**Crystals that contain lead: selection by maximum atomic spin moment**

The aim was to find which of 9 crystals that contain lead had a maximum atomic spin moment of 2.5 μB, within 0.1 μB. The maximum atomic spin moment was calculated with PBEsol in VASP for one candidate at a time.

The following table records the mean nearest-neighbour distance of the candidates, taken from calculations made earlier.

| candidate | mean nearest-neighbour distance (Å) |
|---|---|
| TaFePb2O6 (Pmm2) | 2.07 |
| Y2MnNiPb2 (P-4m2) | 2.84 |
| CuPb2TeO6 (I4/m) | 2.09 |
| NbFe6Pb6 (P6/mmm) | 2.75 |
| FePb2BiO6 (Fm-3m) | 2.10 |
| CoCu2PbSe4 (I-42m) | 2.37 |
| NdAuPb (P6_3/mmc) | 3.00 |
| SrZrOsPbO6 (I-4) | 2.13 |
| MnCdFePb (P4mm) | 2.81 |

Earlier results for crystals that contain lead showed that those with a larger mean nearest-neighbour distance mostly had a larger maximum atomic spin moment, and this guided the choice of candidates. The first calculation, for SrZrOsPbO6, yielded 1.4 μB. Being too low, the result led to the choice of CoCu2PbSe4, a crystal with a larger mean nearest-neighbour distance of 2.37 Å, which yielded 1.5 μB. As the value fell short of the target, the next candidate was NbFe6Pb6, whose mean nearest-neighbour distance was larger at 2.75 Å. The result was 2.4 μB. With this result the search was complete, as the crystal met the target.